Using VASP with PBEsol, runs at several settings were made to find the share of As replaced by Sb at which the lattice parameter c of Ga2In2AsP3 (Pmm2) is 5.7379 Å, within 0.0060 Å. Only the settings 0, 33.3, 66.7 and 100 % were available for the runs.

At 100 %, the first calculation gives 5.8516 Å.

Run one used an end setting and came out too high. That leaves settings on one side only. Next is 66.7 %, which gives 5.8039 Å.

According to a straight line through the last two points, the target lies at about 21 %. The nearest setting that can be used is 33.3 %, which gives 5.7717 Å.

The previous step went the right way without getting far enough, and so the next run at 0 %, further on, gives 5.7381 Å.

Since this result lies within the tolerance, the search was complete after four runs.